## Finding a target Fermi velocity among crystals that contain selenium

Using CP2K 2026.2 with PBEsol, we calculate the Fermi velocity of 11 crystals that contain selenium one at a time, until one reaches 4.370 ×10⁵ m/s within 0.100 ×10⁵ m/s.

Before starting, it helps to recall the mean nearest-neighbour distance of the candidates, known from earlier calculations:

```
candidate          mean nearest-neighbour distance (Å)
TlAgSe2 (I-4m2)                                   2.73
PtSe (P4_2/mmc)                                   2.45
CoNiSe2 (P-3m1)                                   2.44
ZnCdSe2 (R-3m)                                    2.70
FeNiSe2 (P-3m1)                                   2.43
HgPbTeSe (P4/mmm)                                 2.98
YCoTeSe (P3m1)                                    2.62
Ni2SeS (P3m1)                                     2.18
TaPbSe2 (P-6m2)                                   2.70
ZnHgSe2 (R-3m)                                    2.70
Ru2AsSe (Pmm2)                                    2.49
```

The choice is guided by what earlier results show for crystals that contain selenium. Within this group, a larger mean nearest-neighbour distance mostly comes with a higher Fermi velocity. The calculation for HgPbTeSe comes first and gives 6.579 ×10⁵ m/s. That lies above the target, so we look for a smaller mean nearest-neighbour distance. The choice is YCoTeSe, whose mean nearest-neighbour distance is 2.62 Å, and the result is 2.890 ×10⁵ m/s. From a linear estimate based on the last two runs, the target should lie at a mean nearest-neighbour distance near 2.76 Å. The closest candidate left is TlAgSe2, with 2.73 Å. Its result is 5.579 ×10⁵ m/s. We are above the target, and a crystal with a smaller mean nearest-neighbour distance comes next: ZnCdSe2, at 2.70 Å. Its result is 4.377 ×10⁵ m/s. At 4.377 ×10⁵ m/s, ZnCdSe2 is close enough to 4.370 ×10⁵ m/s, and the search is complete after four runs.